### Target band gap for Si3GeO8 (P2/m): a search over biaxial strain in the (001) plane

The question addressed is which biaxial strain in the (001) plane gives Si3GeO8 (P2/m) a band gap of 2.878 eV to within 0.030 eV. The answer comes from a series of LDA calculations in GPAW. The geometries entering the workflow had already been relaxed using PBE, not the method of the property calculations. Calculations are limited to a fixed set of settings, namely -1, 0, +1 and +2 %.

The first run, at 0 %, gives 3.244 eV.

Because the result is too high and one run cannot tell which way to go, +2 % is tried as a second setting, giving 2.885 eV. The value is close enough to the target, and the workflow ends the search at this point.